## Locating the share of Ni replaced by Cu that gives Ni (fcc) a chosen Debye temperature

The aim is to find the share of Ni replaced by Cu at which the Debye temperature of Ni (fcc) reaches 426.8 K, to within 7.0 K. Calculations with PBEsol in the unnamed plane-wave code are used for this. The available settings are limited to 0, 25, 50, 75 and 100 %.

The first run, at 0 %, gives 522.8 K. Too high at the first, end-of-range setting. That leaves settings on one side only. The next, 25 %, gives 476.8 K. From the last two runs, a linear estimate places the target at roughly 52 %. The run at 50 %, the nearest setting, yields 423.8 K. That is close enough to 426.8 K, and the search finishes here.